# Finding the right refractive index among crystals that contain nitrogen

We look for a refractive index of 2.61, within 0.04, among 11 crystals that contain nitrogen. The refractive index is calculated with PBEsol in VASP, one candidate at a time. Earlier calculations give the band gap of each candidate. Here they are.

```
candidate          band gap (eV)
YScAl2N4 (C2/m)              0.7
MgCd2C3N6 (C2/m)             2.4
Sr2BrN (R-3m)                1.8
YScN2 (R3m)                  2.1
HfZnN2 (I4_1/amd)            1.0
YAlGaN3 (Imm2)               1.5
ScAl3N4 (P3m1)               3.0
Zr3Ge3N8 (R-3m)              1.1
Si5SnN8 (F-43m)              3.3
YAlGaInN4 (Cm)               1.2
KNO2 (Cm)                    2.4
```

Earlier results for crystals that contain nitrogen link the two properties the opposite way: a larger band gap mostly comes with a lower refractive index. This holds for crystals that contain nitrogen, and we use it to guide the choice. We begin with ScAl3N4 and get 2.31. That is too low. So next we pick a crystal with a smaller band gap: MgCd2C3N6, at 2.4 eV. It gives 2.06. For MgCd2C3N6, the value went the wrong way. The rule of thumb did not hold here. The band gap is only part of the story, so we continue. We are below the target. So we look for a smaller band gap. YAlGaN3, at 1.5 eV, gives 2.53. Using a straight line through the last two results, we aim for a band gap near 1.3 eV. The best match left is YAlGaInN4, at 1.2 eV. It gives 2.59. The search is over after four runs: this crystal is the one we were looking for.